In this part I wanted to find out at which share of Nb replaced by Ta the volume per atom of NbN (I4_1md) reaches 10.85 Å³, within 0.01 Å³. To answer this I ran calculations with rSCAN in VASP. Runs were possible only at 0, 25, 50, 75 and 100 %, so I had to choose from these values.

I started at 0 % and got 11.05 Å³. Since I had started at one end of the range and the result was too high, I could only move in one direction. I chose 25 % next, and it gave 10.98 Å³. From a linear estimate based on the last two runs, the target should be at about 71 %. I ran the closest available setting, 75 %, and got 10.85 Å³. Because this result is within the tolerance of the target, I did not need any further runs.